Biaxial strain in the (110) plane needed for a chosen volume per atom in Pd (fcc)

The volume per atom of Pd (fcc) should come to 14.594 Å³, give or take 0.010 Å³. We vary the biaxial strain in the (110) plane and compute the volume per atom with MEAM in LAMMPS. Calculations exist for -3, -2, -1 and 0 % and for no other settings.

The first run, at 0 %, gives 14.706 Å³.

So far the result is too high. We know that stretching a crystal usually gives it more volume. This points to −2 %, which gives 14.497 Å³.

A straight line through the last two runs reaches the target near −1.1 %. The closest available setting is −1 %, which gives 14.588 Å³.

This meets the target: −1 % gives 14.588 Å³. The search took three runs.

All runs described above are listed here in order.

| strain (%) | volume per atom (Å³) |
|---|---|
| 0 | 14.706 |
| −2 | 14.497 |
| −1 | 14.588 |